This report tracks a search among 12 crystals of space group R-3m for an elastic constant C33 of 199.6 GPa within 5.0 GPa, using EAM in LAMMPS, one candidate per run. For each candidate, the volume per atom from earlier calculations is listed below.

| candidate | volume per atom (Å³) |
|---|---|
| Co2NiCu | 11.23 |
| ZrTa | 20.61 |
| FeNi2Pt2 | 12.77 |
| FeCo2Pt4 | 13.18 |
| NiAgPt2 | 14.12 |
| Ni3Pd | 12.10 |
| Zr2Ti3 | 19.73 |
| Fe4Pd | 12.18 |
| Co3Ag2 | 13.69 |
| Ag5Pt3 | 15.52 |
| FeCo2Pd4 | 13.47 |
| FeCo2Ni4 | 11.06 |

Earlier results show that for crystals of space group R-3m the volume per atom and the elastic constant C33 mostly move in opposite directions: a larger volume per atom, a lower elastic constant C33. The choice follows this rule.

The first candidate is Co2NiCu, with an elastic constant C33 of 295.6 GPa.

The result is above the target, so the next candidate has a larger volume per atom. Ag5Pt3, at 15.52 Å³, gives 224.3 GPa.

Above target. The next candidate, Zr2Ti3, has a larger volume per atom of 19.73 Å³ and gives 199.2 GPa.

That matches the target of 199.6 GPa, so this crystal is the one sought. The search ends after three runs.